## Searching crystals that contain lithium for a target transverse speed of sound

Goal: a transverse speed of sound of 1.19 km/s ± 0.07 km/s among 11 crystals that contain lithium. Candidates are calculated one by one (PET-MAD-S 1.6, UPET). Each candidate's mean atomic mass is known beforehand and given below.

| candidate | mean atomic mass (u) |
|---|---|
| Li3AgPd2H4 (Amm2) | 34.56 |
| CaLiIn2 (F-43m) | 69.16 |
| LiLaGa3 (I-4m2) | 71.00 |
| LiAl2AgS4 (I-4) | 37.13 |
| LiMg2GaS4 (I-42m) | 31.69 |
| Li2Ag3Au3 (P-6m2) | 116.05 |
| Li2Be2SbAs (P-6m2) | 38.10 |
| Rb2LiAu3 (P-3m1) | 128.13 |
| Li2HgSiTeSe3 (Cm) | 75.88 |
| RbLi2Au3 (P-3m1) | 115.04 |
| Li2NbBiO6 (R3) | 41.18 |

Earlier results for crystals that contain lithium show that those with a higher mean atomic mass mostly have a lower transverse speed of sound. This guides the choice. First: Li3AgPd2H4, giving 2.12 km/s. The result is too high. LiLaGa3, with the higher mean atomic mass of 71.00 u, follows and gives 2.58 km/s. The result for LiLaGa3 moved away from the target, against the rule of thumb, so mean atomic mass is not all that counts. The search continues. To come down, the search turns to a higher mean atomic mass: Li2Ag3Au3 (mean atomic mass 116.05 u) yields 1.34 km/s. Too high. Next is Rb2LiAu3, whose mean atomic mass is higher (128.13 u). Result: 1.21 km/s. This is the crystal sought. The search took four runs.